I looked for the biaxial strain in the (001) plane that brings the volume per atom of HfPdSi (Pnma) to 16.37 Å³, within 0.06 Å³, using PET-MAD-S 1.6 in UPET. We can only run at -3, -1.5, 0, +1.5 and +3 %, which means the closest match among those is the best we can report.

The first setting tried is 0 %, which gives 16.02 Å³. The current value is too low, and stretching a crystal usually gives it more volume. That makes +1.5 % the sensible next step. It gave 16.34 Å³. Good enough, as it's inside the tolerance, and the search ends there.